Which of 8 crystals of space group P6_3/mmc has a formation energy of −0.745 eV/atom, within 0.020 eV/atom? The formation energy is calculated one candidate at a time with PBEsol+D3 in GPAW 26.7.0. For each candidate, the mean nearest-neighbour distance from earlier calculations is shown in the table.

| candidate | mean nearest-neighbour distance (Å) |
|---|---|
| KCuP | 2.6081 |
| SrAl2Bi2 | 2.8038 |
| SrAl2P2 | 2.5464 |
| CaCuAs | 2.6012 |
| SrAl2As2 | 2.6335 |
| CaCuP | 2.5205 |
| GaTe | 2.5363 |
| KZnP | 2.6837 |

Among crystals of space group P6_3/mmc, earlier results link a larger mean nearest-neighbour distance to a higher formation energy in most cases. We use this to choose.

1. First candidate: CaCuP. Result: −0.905 eV/atom.
2. The result falls short of the target. We move to SrAl2P2, with a larger mean nearest-neighbour distance of 2.5464 Å, and get −0.746 eV/atom.

This crystal is the one that was looked for.